This search determines the share of Cl replaced by I that brings the effective hole mass of KCl (rock salt) to 1.22 mₑ, within 0.03 mₑ. Calculations use PBEsol and are performed in VASP 6.6.1. Runs are available only at the following settings: 0, 25, 50, 75 and 100 %.

At 100 %, the calculated value is 0.98 mₑ. The initial run, at the outermost available setting, gave a value that is too low. One side of the range is left. 75 % is tried next and yields 1.04 mₑ. From a linear estimate the target lies at about 0 %. At 0 %, the nearest available setting, the value is 1.59 mₑ. A straight line through the two most recent results crosses the target at approximately 50 %. Calculated at 50 %: 1.05 mₑ. A straight line through the last two runs reaches the target at about 34 %. The nearest available setting is 25 %, which gives 1.23 mₑ. At 25 %, with 1.23 mₑ, the condition is fulfilled, and the search ends after five runs.